### Search over pressure for a target minimum direct gap in H2C9S2I2N2 (P-1)

At which pressure does the minimum direct gap of H2C9S2I2N2 (P-1) reach 1.23 eV, within 0.02 eV? Calculations with LDA in VASP 6.6.1 answer this. Before the calculations, each structure was relaxed with r2SCAN+rVV10. Sampling is restricted to 0, 2, 4 and 6 GPa, with nothing in between.

At 0 GPa, the first run gives 1.38 eV. Too high: that was the outcome of the first run, made at the end of the available range. With the search now confined to one side, 2 GPa is tried next and gives 1.23 eV. This falls within the tolerance, so the search for 1.23 eV ends with two runs.